# Finding the biaxial strain in the (001) plane that gives HfTiO4 (I-4m2) a chosen mean nearest-neighbour distance

Our task is to find the biaxial strain in the (001) plane that brings the mean nearest-neighbour distance of HfTiO4 (I-4m2) to 1.966 Å, within 0.001 Å. Each trial is a calculation with LDA, run in VASP 6.6.1. Only a fixed set of settings can be run: 0, +0.8, +1.6 and +2.4 %.

The search begins at +1.6 %, and this run gives 1.968 Å. Here the result is too high. Since stretching a crystal usually moves its atoms apart, we can tell where to look rather than guess. The next run uses +0.8 %, and it yields 1.965 Å. That value is near enough to the target, so we stop after two runs.